A search among films with (110) faces that contain oxygen for a chosen band gap

We looked for a crystal with a band gap of 1.7 eV, within 0.1 eV, among 13 films with (110) faces that contain oxygen. Each candidate was calculated in turn with PBE in GPAW. Values of the mean nearest-neighbour distance, known for each candidate from earlier work, are given in the table below.

| candidate | crystal structure | film | mean nearest-neighbour distance (Å) |
|---|---|---|---|
| NbBO4(110) | I4_1/amd | 6.7 Å | 1.58 |
| Pb2ClOF(110) | Cmme | 8.0 Å | 2.40 |
| HfSiO4(110) | I4_1/amd | 7.0 Å | 1.74 |
| MgCdO2(110) | P4/mmm | 11.5 Å | 2.21 |
| ZnO(110) | rock salt | 7.7 Å | 2.08 |
| CdO(110) | zinc blende | 7.3 Å | 2.15 |
| NbNO(110) | I4_1md | 9.7 Å | 1.89 |
| Mg2As2O7(110) | C2/m | 5.2 Å | 1.77 |
| TiO2(110) | I4_1/amd | 4.0 Å | 1.84 |
| Ge6As2N4O3(110) | – | 9 Å, As at the surface | 1.89 |
| SnSiO4(110) | I4_1/amd | 4.6 Å | 1.76 |
| CdPdO2(110) | Pmna | 5.3 Å | 2.03 |
| Al2O3(110) | C2/m | 11.4 Å | 1.78 |

The selection was guided by earlier results for films with (110) faces that contain oxygen, in which the band gap was mostly smaller where the mean nearest-neighbour distance was larger.

1. A first calculation, for HfSiO4(110), gave a band gap of 4.2 eV.
2. As the value was above the target, CdO(110) was calculated next, having a larger mean nearest-neighbour distance, 2.15 Å. It gave 0.7 eV.
3. By a linear estimate through the last two results, the target lay at a mean nearest-neighbour distance of about 2.03 Å. Of those not yet calculated, CdPdO2(110), at 2.03 Å, came closest. It gave 0.7 eV.
4. This was too low, so a crystal with a smaller mean nearest-neighbour distance was taken next: NbNO(110), whose mean nearest-neighbour distance was 1.89 Å. It gave 1.7 eV.

This result met the target of 1.7 eV within the tolerance, so the crystal sought had been identified after four runs.